For Mg2AsCl (P3m1), the biaxial strain in the (0001) plane is sought that brings the band gap to 0.93 eV, within 0.02 eV, using PBEsol calculations in GPAW. Calculations are available only at -2.4, -1.2, 0, +1.2 and +2.4 %.

Starting at 0 %, the value is 1.17 eV. One run cannot show the direction for a value above the target. A run at −1.2 % is added and gives 1.07 eV.

The linear estimate from the last two runs is about −2.9 %. The closest setting available is −2.4 %, which gives 0.94 eV. This is within the tolerance, so the search ends.